We want to find the biaxial strain in the (001) plane at which NbCo3 (Cu3Au type) has a mean nearest-neighbour distance of 2.5362 Å, give or take 0.0040 Å. The runs use PET-OMAD-S in UPET. Only the following settings are available for runs: -3, -2, -1 and 0 %.

Our first setting is -2 %, which gives 2.4869 Å.

We know that stretching a crystal usually moves its atoms apart. With the current value too low, the workflow steps to -1 % and obtains 2.5123 Å.

A linear estimate from the last two runs suggests -0.1 %. The nearest setting on offer is 0 %, and it gives 2.5377 Å.

Since the value is within the tolerance, the workflow stops at this point.

For reference, here are all of the runs from this section in the order they were made.

\begin{tabular}{lr}
\hline
strain (\%) & mean nearest-neighbour distance (Å) \\
\hline
-2 & 2.4869 \\
-1 & 2.5123 \\
0 & 2.5377 \\
\hline
\end{tabular}